The aim is to find, among 10 sheets that contain selenium, one with an ionisation energy of 5.526 eV (tolerance 0.050 eV). Each candidate is calculated in turn with optB88-vdW in SIESTA 5.4.2. The input structures are PBE+D3(BJ)-relaxed.

For reference, here is the band gap of every candidate, taken from earlier calculations:

| candidate | form | band gap (eV) |
|---|---|---|
| MoSeS | single layer | 1.61 |
| Sc2Te2Se | single layer | 0.22 |
| HfSn3Se8 | single layer | 0.27 |
| Ga2SeS | 2 layers | 1.82 |
| WMoSe4 | 4 layers | 0.94 |
| In2SeS | single layer | 1.76 |
| BiSbTeSe2 | 2 layers | 0.62 |
| WSeS | 4 layers | 0.87 |
| Pt2Se3S | single layer | 0.25 |
| BiSb3Te4Se2 | 2 layers | 0.49 |

Among sheets that contain selenium, a larger band gap has mostly gone with a higher ionisation energy in earlier results, so the search uses that. The calculated ionisation energy of In2SeS, the first candidate, is 6.322 eV. Too high. Moving to a smaller band gap, I ran BiSbTeSe2 (band gap 0.62 eV) and got 5.515 eV. That is close enough to 5.526 eV to be within the tolerance, so this crystal is the one sought.